Target: volume per atom of 11.82 Å³, within 0.10 Å³, among 9 crystals that contain magnesium. Method PBE+U, program VASP, one candidate per run.

The mean atomic mass, already known, is listed for each candidate:

```
candidate    structure  mean atomic mass (u)
Mg2CrGeO5       P4/nmm                  28.1
MgCr4NiO8           Cm                  29.9
MgNbCoO4        P4_122                  34.3
MgCoIr3O8       P6_3mc                  60.6
MgCr3NiO8         P2_1                  28.2
MgTl2FeF6         Cmmm                  60.3
Sr4Mg3MnF16         Cm                  32.6
LaMgCrO4        P4/nmm                  39.9
MgVNiO4           Cmcm                  28.3
```

Earlier results for crystals that contain magnesium show that those with a higher mean atomic mass mostly have a larger volume per atom. This trend, which holds for crystals that contain magnesium, was used to guide the choice. Starting with Sr4Mg3MnF16, a volume per atom of 14.30 Å³ is obtained. The value exceeds the target. A lower mean atomic mass is chosen, that of Mg2CrGeO5 (28.1 u), giving 11.85 Å³. This result meets the target of 11.82 Å³, so the crystal sought has been found, after two runs.